In this example we had 10 crystals of four elements and wanted to find one with a band gap of 3.1 eV, within 0.1 eV. We calculated the band gap with WC in Quantum ESPRESSO 7.5, one candidate at a time. Before these calculations, the crystal structures had been relaxed with PBEsol. Before starting, we collected the known mean atomic mass of each candidate in a table.

| candidate | mean atomic mass (u) |
|---|---|
| NbRhIr2O8 (Imm2) | 59.02 |
| ZrTi2Si3O12 (P1) | 25.73 |
| Li2ScBiS4 (C2/m) | 49.51 |
| SrGeCO (P3m1) | 47.06 |
| SrMnAuAs2 (I-4m2) | 97.87 |
| K4HgCS (R3m) | 57.29 |
| ZnCdHg4Te6 (C2) | 145.48 |
| MgZn3Se2S2 (Fmm2) | 55.31 |
| HfTi2SnO8 (P2) | 43.41 |
| ZrHfSi2Ge2 (C2) | 78.52 |

Our choice was guided by earlier results for crystals of four elements. In those, a higher mean atomic mass had mostly come with a smaller band gap.

As the first candidate we took K4HgCS. The result was 0.3 eV.

The last value was too low, so we looked for a lower mean atomic mass. With 43.41 u, HfTi2SnO8 fit, and it gave 3.1 eV.

This crystal met the target of 3.1 eV within the tolerance, so we stopped.